At which biaxial strain in its plane does the mean nearest-neighbour distance of GeSeS (single layer) reach 2.510 Å, within 0.003 Å? We answer this with PET-OMat-S calculations in UPET 0.3.1. We can run the calculation only at -1.5, 0, +1.5 and +3 %.

We start the search at 0 %, which gives 2.494 Å. The value so far is too low. Since stretching a crystal usually moves its atoms apart, the next run moves to +3 %, which gives 2.530 Å. From a linear estimate through the last two points, the target lies at about +1.3 %. At +1.5 %, the closest available setting, the calculation gives 2.512 Å. The value falls within the tolerance, which concludes the search.

For reference, the next table gathers all of these runs in the sequence in which they were performed.

| strain (%) | mean nearest-neighbour distance (Å) |
|---|---|
| 0 | 2.494 |
| 3 | 2.530 |
| 1.5 | 2.512 |